At which biaxial strain in the (001) plane does the in-plane stress of NaCl (rock salt) reach 0.90 GPa, within 0.10 GPa? This is answered with LDA calculations in SIESTA 5.4.2. Possible runs are restricted to the settings -1.5, -0.75, +0.75 and +1.5 %.

We start at -1.5 % and obtain -1.33 GPa.

The value so far is too low. Since more stretching needs more tensile stress, the next setting should lie on the side that corrects this, so the next run uses +0.75 %. It gives 0.59 GPa.

The change went the right way, so we go on to +1.5 %. The result is 1.08 GPa.

Settings +0.75 % and +1.5 % are neighbours, and their results bracket 0.90 GPa. Neither is close enough. The nearest result comes from +1.5 % (1.08 GPa). Linear interpolation puts the target near +1.22 %.